**A target Fermi velocity among crystals that contain arsenic**

We seek, among 12 crystals that contain arsenic, a crystal whose Fermi velocity is 5.82 ×10⁵ m/s, to within 0.20 ×10⁵ m/s. Candidates are calculated one after another with LDA in Elk. The crystal structures had been relaxed beforehand with a different method, PBEsol.

For each candidate, the mean atomic mass is known in advance, as listed below.

| candidate | structure | mean atomic mass (u) |
|---|---|---|
| Al2AsP | R-3m | 40 |
| NbAs | rock salt | 84 |
| GaInAsN | Pmm2 | 68 |
| Li3As | Cu3Au type | 24 |
| TlBAsP | R3m | 80 |
| InSbAsP | Pmm2 | 86 |
| GaAs | rock salt | 72 |
| GaAs | NiAs type | 72 |
| AlBSbAs | P3m1 | 59 |
| TaAs2 | I4/mmm | 110 |
| Ag3As | Cu3Au type | 100 |
| InAs | rock salt | 95 |

For crystals that contain arsenic, previous results link the two properties. A higher mean atomic mass usually comes with a higher Fermi velocity. This guides the choice. We begin with GaInAsN, which gives 5.20 ×10⁵ m/s. The next candidate, TlBAsP, has a higher mean atomic mass of 80 u, since the last result was too low. It gives 5.91 ×10⁵ m/s. The result falls within the tolerance around the target. This crystal is therefore the one looked for, found after two runs.